### Search over share of N replaced by P for the target mean nearest-neighbour distance of GaN (zinc blende)

At which share of N replaced by P does the mean nearest-neighbour distance of GaN (zinc blende) come to 2.0934 Å, within 0.0100 Å? Calculations with PBE in the unnamed code answer this. Runs are available only at the following settings: 0, 25, 50, 75 and 100 %.

At 75 %, the first result is 2.1843 Å. The value is too high, and the direction of change is not yet known. A second run at 25 % gives 2.0565 Å. From a straight line through the two latest results, the target falls at roughly 39 %. The closest available setting is 50 %. It yields 2.1269 Å. The results for the adjacent settings 25 % and 50 % enclose 2.0934 Å, yet each lies outside the tolerance. The closest result belongs to 50 % and amounts to 2.1269 Å. Joining the two results by a straight line gives an estimate of about 38 % for the target.